We want the work function of ZrSnTe4 (single layer) to be 5.158 eV, within 0.010 eV. The question is which biaxial strain in its plane gives this. Calculations with PBEsol in GPAW with local orbitals answer it. The runs can be done at 0, +0.8, +1.6 and +3.2 %. No other settings are possible.

First, a run at 0 %. This gives 5.101 eV. Step 2. The value from the first run is too low. That run used an end setting, so all remaining settings lie on one side of it. We take +1.6 % next. The result is 5.213 eV.

Fit a straight line to the last two points. The target falls at about +0.81 %. So the next run is at +0.8 %. It gives 5.159 eV. At +0.8 % we get 5.159 eV. This is close enough to 5.158 eV. In total we made three runs.